Selecting one of the crystals of two elements by its minimum direct gap

The minimum direct gap of 8 crystals of two elements is not yet known. One with 0.8 eV, within 0.1 eV, is wanted. They are calculated one at a time with PBEsol in the unnamed plane-wave code. Earlier calculations provide the formation energy of every candidate. The table shows them.

| candidate | structure | formation energy (eV/atom) |
|---|---|---|
| TiO2 | rutile | −3.114 |
| CaF2 | fluorite | −3.956 |
| Y2Se3 | P-3m1 | −1.776 |
| PbF3 | Fm-3m | −2.091 |
| ZnO | P6_3mc | −1.464 |
| LiH | rock salt | −0.449 |
| HfSe2 | P2_1/c | −1.213 |
| ZrO2 | P4_2/mnm | −3.449 |

Among crystals of two elements, those with a higher formation energy mostly have a smaller minimum direct gap. Earlier results show this. The search uses it.

First comes ZrO2, with a minimum direct gap of 3.6 eV.

That is too high. The next candidate has a higher formation energy. It is PbF3, at −2.091 eV/atom, and it gives 2.4 eV.

The result is above the target, so a crystal with a higher formation energy comes next. This is HfSe2, with −1.213 eV/atom. Its result is 0.8 eV.

This is the crystal sought. The search took three runs.